### Choosing the biaxial strain in the (001) plane for a set product of resistivity and mean free path in ScAs (rock salt)

The question is which biaxial strain in the (001) plane brings the product of resistivity and mean free path of ScAs (rock salt) to 51.65 ×10⁻¹⁶ Ω m² within 0.30 ×10⁻¹⁶ Ω m². It is answered by runs with r2SCAN in the unnamed code. Runs are possible only at -2, -1, 0, +1 and +2 %.

The first run, at 0 %, gives 52.54 ×10⁻¹⁶ Ω m². The value is too high. A single run gives no direction, so the next try is at +1 %. The result is 56.25 ×10⁻¹⁶ Ω m². That moved away from the target. So the search turns to the other side, at -1 %, which gives 51.71 ×10⁻¹⁶ Ω m². The result is close enough to the target. No further runs are needed.

The runs, in the order in which they were made, are as follows.

| strain (%) | resistivity × mean free path (×10⁻¹⁶ Ω m²) |
|---|---|
| 0 | 52.54 |
| 1 | 56.25 |
| -1 | 51.71 |